The task is to find the biaxial strain in the (0001) plane that puts the in-plane stress of In4SeSO4 (P-6m2) at -1.11 GPa, with a tolerance of 0.20 GPa. We calculate with PBEsol, using VASP. The available settings are -1, -0.5, +0.5 and +1 %. There are no runs at any other setting.

At -1 %, the result is -2.00 GPa. The value so far is too low. Since more stretching needs more tensile stress, the next setting to try is +0.5 %, on the side that this points to. It gives 0.97 GPa. Draw a straight line through the last two points: it hits the target near -0.55 %. We take -0.5 %, the closest setting, and get -0.98 GPa. This lies within the tolerance of the target, and the search is done.

Here are all the runs from above, in the order they were done.

```
strain (%)  in-plane stress (GPa)
-1                          -2.00
0.5                          0.97
-0.5                        -0.98
```